### Finding the share of Sb replaced by As that gives a target Young's modulus for BSb (zinc blende)

Target: Young's modulus of BSb (zinc blende) equal to 305.8 GPa within 5.0 GPa, varying share of Sb replaced by As. Method LDA, code CP2K. There are no runs outside 0, 25, 50, 75 and 100 %, so intermediate settings cannot be checked.

A first run at 25 % yields 233.8 GPa. Below the target, and one run cannot tell which way to move. At 0 %: 218.0 GPa. Since the last step went away from the target, a run at 75 % on the other side gives 277.7 GPa.

That step went the right way but not far enough, so next is 100 %: 308.9 GPa. This meets the target within the tolerance. Total: four runs. Interpolated between the runs, 305.8 GPa exactly corresponds to about 97.5 %.